To answer at which biaxial strain in the (001) plane the density of TiNbGa2 (Pmmm) reaches 7.559 g/cm³ within 0.010 g/cm³, runs with PBEsol in Quantum ESPRESSO 7.5 are carried out. Within this work, runs are possible at -2.25, -1.5, -0.75 and 0 % and at no other settings.

At 0 %, the first run yields 7.486 g/cm³. It is known that stretching a crystal usually lowers its density. With the present value too low, the next run therefore uses -1.5 %, which yields 7.631 g/cm³. Linear estimation from the last two runs gives about -0.76 %. Of the available settings, -0.75 % lies nearest, and it yields 7.560 g/cm³. The tolerance is satisfied at this point, which concludes the search.

The complete set of runs, arranged in the order in which they were made, is given in the table that follows.

| strain (%) | density (g/cm³) |
|---|---|
| 0 | 7.486 |
| -1.5 | 7.631 |
| -0.75 | 7.560 |